### Searching over the thickness of a film with (111) faces for a target band gap in Li2Te (antifluorite)

Using GPAW 26.7.0 with HSE06@PBE, we search for the thickness of a film with (111) faces at which the band gap of Li2Te (antifluorite) equals 3.75 eV within 0.01 eV. Before these calculations, all structures were relaxed using PBEsol. The runs are restricted to 3.7, 7.4, 11.2 and 14.9 Å, and no other settings can be used.

Starting at 11.2 Å, we obtain 3.49 eV. This is too low. With only one run it is not clear which way to go, so a second run is made at 3.7 Å. It gives 3.75 eV. The target of 3.75 eV is reached at 3.7 Å, which gives 3.75 eV. This took two runs.